Among 10 crystals that contain gallium, one was sought with a band gap of 1.2 eV, within 0.1 eV. The revPBE calculations, run in GPAW, took one candidate at a time. The structures used here had first been relaxed with PBE.

For each candidate, the mean atomic mass was known beforehand:

```
candidate    structure  mean atomic mass (u)
AlGa2P2N          Imm2                  40.4
Ga3InSbAs3        Pmm2                  83.8
Sc3GaO6             R3                  30.1
Ga2In3P5          Imm2                  63.9
GaCuSi          P4/nmm                  53.8
Al2GaP3             Cm                  36.1
GaInO3             R3c                  46.5
GaInCu2O4        P-3m1                  47.0
Ga2Tl2Te3Se       Fmm2                 126.2
GaInAs2            R3m                  83.6
```

Earlier results for crystals that contain gallium showed that those with a higher mean atomic mass mostly had a smaller band gap, and this guided the choice.

The first candidate was GaCuSi, with a band gap of 0.0 eV. With the result too low, the next pick was Al2GaP3, whose mean atomic mass was lower at 36.1 u. It gave 1.8 eV. A straight line through the last two results put the target at a mean atomic mass of about 42.0 u. Of the remaining candidates, AlGa2P2N came nearest, with 40.4 u, and it gave 0.5 eV. That was where the search stopped. Both the earlier results and the guiding rule pointed to a mean atomic mass between 36.1 u and 40.4 u, but none of the remaining candidates sat in that window. Al2GaP3 had come closest, at 1.8 eV.